Pressure as a means of setting the lattice parameter a of Si2GeSnO8 (Imm2)

This study identifies, by calculation, the pressure required for the lattice parameter a of Si2GeSnO8 (Imm2) to equal 6.030 Å within 0.007 Å. All runs use PBEsol as implemented in VASP 6.6.1. Runs are available exclusively at 0, 5, 10 and 15 GPa, and no intermediate settings were examined.

The first calculation, at 0 GPa, gives 6.163 Å. The result to date is too high. It is established that pressure usually shortens the lattice parameters, so the search continues with 10 GPa, for which a value of 6.067 Å is obtained. A linear estimate based on the last two runs places the target near 13.9 GPa. The closest setting available is 15 GPa, which yields 6.028 Å. The target is reproduced within the tolerance, and the search terminates at this point.